For Te (P3_221), we search for the biaxial strain in the (10-10) plane that brings the in-plane stress to -0.4 GPa, allowing a deviation of 0.1 GPa. All runs use LDA in CP2K. Only the following settings are available for runs: -1, -0.5, +0.5 and +1 %.

The run at +0.5 % comes first and gives 0.4 GPa.

The value so far is too high. Since more stretching needs more tensile stress, the next setting should be -1 %. The run at -1 % gives -0.7 GPa.

The linear estimate from the last two runs is about -0.59 %. The nearest setting we can use is -0.5 %, and it yields -0.4 GPa.

This result is close enough to the target of -0.4 GPa, and we stop here after three runs.